### Biaxial strain in the (001) plane as a handle on the volume per atom of ZrHfMo2Si2 (Pmc2_1)

The question here is which biaxial strain in the (001) plane brings the volume per atom of ZrHfMo2Si2 (Pmc2_1) to 16.67 Å³, with a tolerance of 0.03 Å³. The runs were done with r2SCAN in VASP. Only the settings -1.6, -0.8, 0, +0.8 and +1.6 % are available for runs.

We start at −1.6 % and obtain 16.34 Å³.

The value so far is too low. Since stretching a crystal usually gives it more volume, the next run uses 0 %, which gives 16.65 Å³.

The result lies within the tolerance, and the search is done after two runs.